Finding a crystal with a wanted Debye temperature among crystals that contain gallium

Among 13 crystals that contain gallium, I looked for one with a Debye temperature of 426.18 K, within 10.00 K, calculating the Debye temperature with MACE-MPA-0 in MACE for one candidate at a time. Each candidate's mean atomic mass, known in advance, is given below:

```
candidate            mean atomic mass (u)
NdGaGe (P-6m2)                      95.53
Gd2AlGaO6 (R3)                      50.72
AlGa7As7P (Cm)                      66.90
Ti3Be2Ga (P-3m1)                    38.56
GaInAg2O4 (P2/m)                    58.03
Al3GaIn2N6 (Cm)                     38.70
Sc2Ga5InN8 (P-42m)                  41.59
GaIn2As2P (Cm)                      80.03
VGaO3 (R3c)                         33.73
Al2Ga2Sb2PN (P2)                    60.24
Al4GaSb2As3 (I-4m2)                 64.59
Al6GaInN8 (C2/m)                    28.66
ScVGa2 (Pmmm)                       58.84
```

Earlier results for crystals that contain gallium show that those with a higher mean atomic mass mostly have a lower Debye temperature. I used this to guide the choice of candidates.

I began with Al6GaInN8, whose Debye temperature came out as 861.83 K. To bring the value down, the next crystal needed a higher mean atomic mass. I took GaIn2As2P, with 80.03 u, and the result was 254.63 K. The last two results, taken on a straight line, point to a mean atomic mass of about 65.52 u. With 64.59 u, Al4GaSb2As3 comes nearest of the remaining candidates, and its result was 297.78 K. Since this falls short of the target, I turned to a crystal with a lower mean atomic mass, namely Gd2AlGaO6 (50.72 u), and obtained 420.33 K. This crystal is therefore the one sought, found after four runs.